Search for a minimum direct gap target among crystals that contain tin

Which of the 9 crystals that contain tin has a minimum direct gap of 2.2 eV, to within 0.1 eV? Calculations with rSCAN in VASP 6.6.1 answer this, taking one candidate at a time. Before the calculations reported here, each structure was relaxed using PBE+D3(BJ).

Values of mean atomic mass, already known for all candidates, are as follows.

<table>
<tr><th>candidate</th><th>structure</th><th>mean atomic mass (u)</th></tr>
<tr><td>PtSnSeS3</td><td>P3m1</td><td>81</td></tr>
<tr><td>BaSnF4</td><td>P4/nmm</td><td>55</td></tr>
<tr><td>TiSnSe2S2</td><td>P3m1</td><td>65</td></tr>
<tr><td>Sn2Se3S</td><td>C2/m</td><td>84</td></tr>
<tr><td>PtSnS4</td><td>C2/m</td><td>74</td></tr>
<tr><td>ZnSn3O4</td><td>Amm2</td><td>61</td></tr>
<tr><td>SnSeS</td><td>Cc</td><td>77</td></tr>
<tr><td>SnS2</td><td>P6_3mc</td><td>61</td></tr>
<tr><td>GeSnBi4Te8</td><td>Cm</td><td>146</td></tr>
</table>

Rule from earlier results, limited to crystals that contain tin: a higher mean atomic mass mostly goes with a smaller minimum direct gap. This rule guides the choice.

Starting with PtSnS4, the calculated minimum direct gap is 1.4 eV. The value is below the target, which calls for a lower mean atomic mass. BaSnF4, at 55 u, gives 3.9 eV. A linear estimate gives about 68 u for the mean atomic mass required. Among the candidates not yet calculated, TiSnSe2S2 is closest at 65 u. Its result is 0.4 eV. Too low. Next: ZnSn3O4, with a lower mean atomic mass (61 u). Result: 2.2 eV. This is the crystal sought. The search is complete after four runs.